I used PET-MAD-S 1.6 in UPET 0.3.1 to find which of 11 crystals that contain vanadium reaches a density of 4.448 g/cm³. The tolerance was 0.100 g/cm³, and each run covered one candidate.

The candidates and their known mean atomic mass:

\begin{tabular}{lr}
\hline
candidate & mean atomic mass (u) \\
\hline
VCo2MoSi2 (Pmn2\_1) & 53 \\
TaVO5 (P-1) & 45 \\
YScV2O8 (I-4) & 30 \\
LiVS3 (R3c) & 31 \\
VCr (P4/nmm) & 51 \\
YVCu2Si4 (P4mm) & 47 \\
LaYV2O8 (I-4m2) & 38 \\
Ti2NbVN4 (C2/m) & 37 \\
TiVMoSi6 (P2) & 40 \\
BaSrVGaO6 (F-43m) & 44 \\
Nb2VCN2 (P3m1) & 46 \\
\hline
\end{tabular}

The choice was guided by earlier results for crystals that contain vanadium. In those, a higher mean atomic mass mostly came with a higher density.

BaSrVGaO6 came first. Its density is 6.180 g/cm³. The result is above the target. I moved to a crystal with a lower mean atomic mass, LaYV2O8 with 38 u. It comes out at 4.445 g/cm³. That matches the target of 4.448 g/cm³. The search ends with this crystal, after two runs.